Which biaxial strain in the (001) plane gives TiH (P4_2/mmc) a density of 4.20 g/cm³? A result within 0.01 g/cm³ counts as a hit. Runs are made with PET-OMAD-S in UPET 0.3.1. Only a fixed set of settings is available. These are -1.5, 0, +1.5 and +3 %.

We start at +1.5 %. The result is 4.12 g/cm³.

The result so far is too low. We know that stretching a crystal usually lowers its density. So the next run uses −1.5 %. It gives 4.20 g/cm³.

The value lies within the tolerance. We stop after two runs.